Ge2SiN4 (Cc): which pressure gave the lattice parameter b we were after

What we set out to find was the pressure that brought the lattice parameter b of Ge2SiN4 (Cc) to 9.43 Å within 0.01 Å, using PET-MAD-S 1.6 calculations in UPET. Only the settings 0, 4, 8 and 16 GPa are admissible for the calculations.

We opened with a run at 4 GPa. It returned 9.37 Å. Since pressure usually shortens the lattice parameters, and our value was too low, we went to 0 GPa next. It came out at 9.43 Å. That fell inside the tolerance, and we were done after two runs.